### Adjustment of biaxial strain in the (0001) plane to reach a specified mean nearest-neighbour distance for Al4C3 (R-3m)

For Al4C3 (R-3m), the biaxial strain in the (0001) plane yielding a mean nearest-neighbour distance of 1.966 Å to within 0.001 Å is sought. PBE+D3 calculations with CP2K 2026.2 are used for this purpose. No settings other than -1.6, -0.8, 0, +0.8 and +1.6 % were available for the calculations.

The search is started at 0 %, where 1.960 Å is obtained. +1.6 % was tried next, because the value so far was too low and stretching a crystal usually moves its atoms apart. It gave 1.972 Å. From a straight line through the two most recent results, the target is expected at about +0.80 %. At +0.8 %, the nearest available setting, 1.966 Å is obtained. The tolerance is therefore satisfied, and the search was completed after three runs.